Using LDA in SIESTA 5.4.2, we search for the biaxial strain in the (001) plane at which the volume per atom of LiZnPS4 (I-4) comes to 19.46 Å³, allowing a deviation of 0.03 Å³. The calculations cover only the settings -4.5, -3, -1.5 and 0 %.

We begin at 0 % and obtain 19.84 Å³.

The value so far is too high. Since stretching a crystal usually gives it more volume, the next run moves to -1.5 %, which gives 19.65 Å³.

A linear estimate from the last two runs places the target near -3.0 %. We run at -3 %, the closest available setting, and obtain 19.45 Å³.

With this value inside the tolerance, the search stops. It takes three runs in all.

All runs from the preceding discussion appear in the table below in the order of their execution.

| strain (%) | volume per atom (Å³) |
|---|---|
| 0 | 19.84 |
| -1.5 | 19.65 |
| -3 | 19.45 |